Which of the films with (010) faces has the required density of states near the Fermi level?

Which of 14 films with (010) faces has a density of states near the Fermi level of 0.32 states/eV per atom, to within 0.03 states/eV per atom? The density of states near the Fermi level is calculated with PBE in Quantum ESPRESSO, one candidate at a time.

For each candidate the mean nearest-neighbour distance has been calculated before, and the values are listed in the table.

```
candidate          crystal structure                     film  mean nearest-neighbour distance (Å)
ZrHf2MoC4(010)                  C2/m                    4.9 Å                               2.1638
W2Si2GeC(010)                      –    8 Å, C at the surface                               2.3049
ZrTa2C3(010)                    Immm                    9.1 Å                               2.1801
Ti5CN4(010)                     Immm                    6.4 Å                               2.0686
Ca4AgHgSi2(010)                    –   8 Å, Hg at the surface                               2.8581
W5Mo(010)                       Cmmm                    6.8 Å                               2.6979
Nb2WMo(010)                     Cmm2                    9.2 Å                               2.7392
Si3Sn3Se2O10(010)                  –  10 Å, Se at the surface                               1.9140
TaMo4(010)                      Fmmm                    4.5 Å                               2.5728
Cs2ZrAsP(010)                   Immm                   10.7 Å                               2.9435
WMo(010)                        Cmmm                   13.5 Å                               2.6943
Hf4CN(010)                      Cmmm                   15.2 Å                               2.2410
ZrTiN(010)                      Cmmm                    7.7 Å                               2.1382
MnIrSi(010)                     Pnma                    5.8 Å                               2.4316
```

In earlier results for films with (010) faces, those with a larger mean nearest-neighbour distance have mostly had a higher density of states near the Fermi level, so we choose candidates with this in mind.

Starting with TaMo4(010), the calculation gives 1.09 states/eV per atom. To bring the value down, we move to Si3Sn3Se2O10(010), whose mean nearest-neighbour distance of 1.9140 Å is smaller. Its result is 0.15 states/eV per atom. A straight line through the last two results puts the target at a mean nearest-neighbour distance of about 2.0331 Å. Of the candidates left, Ti5CN4(010) (2.0686 Å) comes nearest, and it gives 0.37 states/eV per atom. Taking the results so far together with the rule that has guided the search, the crystal we are looking for should have a mean nearest-neighbour distance between 1.9140 Å and 2.0686 Å. None of the candidates not yet tried falls within that range, so the search ends here. The closest result was that of Ti5CN4(010), at 0.37 states/eV per atom.